**Matching a wanted minimum direct gap within a set of crystals that contain platinum**

Which of 10 crystals that contain platinum has a minimum direct gap of 0.71 eV, within 0.05 eV? The minimum direct gap is calculated for one candidate at a time, with r2SCAN in VASP 6.6.1.

The mean atomic mass is known for all candidates. It is listed below.

| candidate | mean atomic mass (u) |
|---|---|
| NbInPt (half-Heusler) | 134 |
| YPtSb (half-Heusler) | 135 |
| AlAgPt2F12 (P-1) | 47 |
| Ti2NiPtGe2 (P-4m2) | 82 |
| ScPtSb (half-Heusler) | 121 |
| TaAlPt (half-Heusler) | 134 |
| Cs2PtI3F3 (Fmm2) | 100 |
| SrPtS2O (Cmcm) | 73 |
| K2PtF6 (P-3m1) | 43 |
| LaPtSb (half-Heusler) | 152 |

Among crystals that contain platinum, a higher mean atomic mass mostly goes with a smaller minimum direct gap. This follows from earlier results and guides the search.

First, SrPtS2O is calculated. The result is 0.81 eV. Since the value is too high, we move to a higher mean atomic mass. The candidate is Ti2NiPtGe2 (82 u), which gives 0.74 eV. This matches the target of 0.71 eV. The search stops with this crystal.